Calculations with PBEsol in VASP 6.6.1 show at which biaxial strain in the (100) plane the mean nearest-neighbour distance of Sr2NbRuO6 (P4/mmm) comes to 2.124 Å, within 0.001 Å. We can compute results at 0, +0.8, +1.6 and +2.4 %, and at no other setting.

A first run at 0 % gives 2.115 Å. A value that is too low calls for a change of setting. Since stretching a crystal usually moves its atoms apart, the change went toward +0.8 %. This gave 2.118 Å.

Drawing a straight line through the last two results gives about +2.40 %. The run at +2.4 %, the nearest setting, yields 2.124 Å. This is within the tolerance, and the search ends.